**YScAlN3 (P3m1): finding the right strain along [0001] under uniaxial stress for a target volume per atom**

Goal for YScAlN3 (P3m1): find the strain along [0001] under uniaxial stress at which its volume per atom reaches 11.18 Å³, within 0.01 Å³. We calculate this with PBEsol in VASP. The available settings are limited to -2, -1, 0, +1 and +2 %, and the answer must be sought among these.

At 0 % the first run comes out at 11.25 Å³.

The value so far is too high. Since stretching a crystal usually gives it more volume, the next run uses -1 %, which gives 11.18 Å³. Close enough to 11.18 Å³, so we're done.